Pressure needed for a given volume per atom in GaN (wurtzite)

The volume per atom of GaN (wurtzite) is to be brought to 11.21 Å³, within 0.03 Å³, by varying the pressure. Each run is an LDA calculation in CP2K. Only the settings 0, 4, 8 and 12 GPa are available for runs.

First run: 4 GPa, giving 11.01 Å³. So far the value is too low, and pressure lowers the volume per atom. Hence the next run uses 0 GPa. Result: 11.22 Å³. The target 11.21 Å³ is met within the tolerance, and the search ends. By interpolation, the setting for exactly 11.21 Å³ is about 0.19 GPa.